We have 12 point defects in crystals that contain beryllium to choose from. We want one with a substitution energy of -0.78 eV, give or take 0.10 eV. Each candidate is calculated in turn with r2SCAN in VASP 6.6.1.

Earlier calculations give the change in volume per atom of each candidate. Here they are.

```
candidate	crystal structure	defect	change in volume (%)
BeTe	zinc blende	Se-doped, cell of 32 atoms	-1.59
KBe2BO3F2	R32	Ba-doped, cell of 36 atoms	4.79
ZnBeSi2As4	I-4	Ga-doped, cell of 32 atoms	0.02
BeSnAs2	I-42d	Al-doped, cell of 32 atoms	-1.53
LiBeCuIr	F-43m	Ag-doped, cell of 32 atoms	1.65
NaBeAs	P6_3/mmc	Fe-doped, cell of 24 atoms	3.06
BeAg2SnS4	I-4	V-doped, cell of 32 atoms	-2.05
YBe2BrN2	P-6m2	Se-doped, cell of 24 atoms	-1.46
Zn3BeS4	P3m1	P-doped, cell of 32 atoms	0.09
Be4Te3Se	P-43m	Bi-doped, cell of 32 atoms	0.32
BeCo	CsCl type	Cu-doped, cell of 32 atoms	2.78
ZrBeB	P-6m2	Sc-doped, cell of 24 atoms	0.16
```

Among point defects in crystals that contain beryllium, a larger change in volume per atom mostly goes with a higher substitution energy, according to earlier results. That helps us pick the next candidate.

The first candidate is Ga-doped ZnBeSi2As4. Its substitution energy comes out as 1.00 eV. This is too high, so we go to a crystal with a smaller change in volume per atom. That is V-doped BeAg2SnS4, with -2.05 %. Its result is -1.19 eV. The linear estimate from the last two results is a change in volume per atom of about -1.66 %. Se-doped BeTe, at -1.59 %, is the nearest one left. Its result is -0.72 eV. That is close enough to -0.78 eV. This crystal is the one we wanted.